Goal: a surface energy of 0.546 J/m², within 0.020 J/m², among 12 films that contain indium. Candidates are run singly with PET-OMAD-S in UPET 0.3.1. For each candidate, the mean nearest-neighbour distance is available from earlier calculations. The values are as follows.

| candidate | crystal structure | film | mean nearest-neighbour distance (Å) |
|---|---|---|---|
| AlGaIn4As6(010) | Cm | 6.3 Å | 2.5403 |
| Al3GaIn2As3P3(010) | Cm | 12.1 Å | 2.4028 |
| Ca2In(010) | Pnma | 8.0 Å | 3.1938 |
| GaIn2Sb3(11-20) | P3m1 | 9.0 Å | 2.7296 |
| In2Pt(110) | antifluorite | 11.3 Å | 2.7291 |
| Ga2InP3(100) | I-4m2 | 3.9 Å | 2.3233 |
| GaIn4SbAs4(11-20) | R3m | 6.5 Å | 2.5936 |
| NaIn(001) | Fd-3m | 9.3 Å | 3.1867 |
| InSb(11-20) | wurtzite | 6.9 Å | 2.8047 |
| In3As2N(100) | Imm2 | 8.0 Å | 2.2935 |
| Sc2AlIn3N6(010) | C2/m | 4.8 Å | 2.0989 |
| AlGaInSb2P(110) | C222_1 | 17.2 Å | 2.5563 |

Earlier results for films that contain indium show that those with a larger mean nearest-neighbour distance mostly have a lower surface energy. This guides the choice of the next candidate.

The first candidate is Ga2InP3(100), with a surface energy of 0.664 J/m². The value is too high. Al3GaIn2As3P3(010), whose mean nearest-neighbour distance is larger at 2.4028 Å, gives 0.756 J/m². Al3GaIn2As3P3(010) shifted the value the wrong way. Mean nearest-neighbour distance does not account for everything here. To bring the value down, GaIn4SbAs4(11-20) (mean nearest-neighbour distance 2.5936 Å, so larger) is tried: 0.545 J/m². The result lies within the tolerance, so the search stops at this crystal.